The aim is to find, among 15 crystals that contain vanadium, one with a linear thermal expansion coefficient at 300 K of 8.2 ×10⁻⁶/K, to within 0.2 ×10⁻⁶/K. Candidates are calculated one after another with PET-OMAD-S, using UPET.

For each candidate, the formation energy is already available from earlier work. The table lists them.

```
candidate	formation energy (eV/atom)
Nb3V (Fm-3m)	0.0468
VP (NiAs type)	-0.9170
TiVC2 (P4/mmm)	-0.7355
Ti2VB6 (R-3m)	-1.0177
Ta3V (Fm-3m)	0.0441
V2C (CdI2 type)	-0.5622
V3Ge (Pm-3n)	-0.3820
NbVIr6 (Fm-3m)	-0.5280
Ta2VB6 (R-3m)	-0.7300
HfV2B6 (R-3m)	-0.8213
V3Pt (Pm-3n)	-0.4527
V2Ga (I4/mmm)	-0.1970
V2In (I4/mmm)	0.0457
VMo (CsCl type)	-0.1295
Ti2VCN2 (I4/mmm)	-1.4663
```

Among crystals that contain vanadium, a higher formation energy has mostly gone with a larger linear thermal expansion coefficient at 300 K in earlier results. The search uses this to pick candidates.

The first candidate is V2In, with a linear thermal expansion coefficient at 300 K of 8.8 ×10⁻⁶/K. Since the value lies above the target, we take VMo, whose formation energy is lower at −0.1295 eV/atom. Its result is 6.8 ×10⁻⁶/K. From the last two results, a straight line meets the target at a formation energy of roughly −0.0069 eV/atom. Among those left, Ta3V is nearest with 0.0441 eV/atom, and its result is 8.4 ×10⁻⁶/K. The result is within the tolerance. This is the crystal we were searching for.